This section searches 11 crystals that contain hafnium for a density of 6.7 g/cm³ within 0.2 g/cm³, calculating one candidate at a time with LDA in Quantum ESPRESSO. The table below gives the known mean atomic mass of every candidate.

| candidate | structure | mean atomic mass (u) |
|---|---|---|
| Hf5GeN8 | Pm | 77 |
| ZrHfTi2O8 | Pm | 41 |
| HfTa2NbO8 | Cmm2 | 63 |
| HfTaAl4 | F-43m | 78 |
| HfNbCN | R3m | 74 |
| SrHfS3 | P3m1 | 72 |
| HfTiNbO6 | P3m1 | 46 |
| Hf3TiMo2N6 | P-62m | 72 |
| HfTiC2 | P3m1 | 63 |
| ZrHf3O8 | C2/m | 63 |
| ZrHfSi2 | Pmmm | 81 |

Among crystals that contain hafnium, a higher mean atomic mass has mostly gone with a higher density in earlier results, and the choice is made accordingly.

The first calculation, for Hf3TiMo2N6, yields a density of 11.7 g/cm³.

The result exceeds the target. The next candidate is therefore ZrHfTi2O8, whose mean atomic mass is lower at 41 u. Its result is 3.7 g/cm³.

This is too low, so a crystal with a higher mean atomic mass is taken next: HfTa2NbO8, with a mean atomic mass of 63 u. It gives 9.1 g/cm³.

Since the value is too high, the search moves to a lower mean atomic mass and takes HfTiNbO6 (46 u), which yields 7.9 g/cm³.

No match was found. The mean atomic mass of the wanted crystal should fall between 41 u and 46 u, judging by the results so far and the guiding rule, and no candidate left untried lies in that interval. Among the crystals computed in four runs, HfTiNbO6 came closest, with 7.9 g/cm³.